Here we look for a share of Si replaced by Ge that brings the mean nearest-neighbour distance of Pt2Si (I4/mmm) to 2.4660 Å. The tolerance is 0.0020 Å. The runs use r2SCAN+D3(BJ)-ATM in the unnamed code. Keep the available settings in mind. They are 0, 25, 50, 75 and 100 %, and nothing in between.

At 100 %, the first run gives 2.5299 Å. The first run sat at one end of the settings, and the value was too high. There is nowhere to go but the other way. So the next run uses 75 %, which gives 2.4877 Å. That step went the right way, but not far enough. The next run is at 50 %, further on. It gives 2.4866 Å.

The last step helped but did not reach the target. We go further, to 25 %. It gives 2.4708 Å. Good direction, but we need more. At 0 % the result is 2.4657 Å. This is close enough to the target of 2.4660 Å, and we stop after five runs. If we interpolate between the runs, the value hits exactly 2.4660 Å at about 1.5 %.

All the runs above are gathered in the next table. The order is the order in which they were run.

```
share replaced (%)  mean nearest-neighbour distance (Å)
100                                              2.5299
75                                               2.4877
50                                               2.4866
25                                               2.4708
0                                                2.4657
```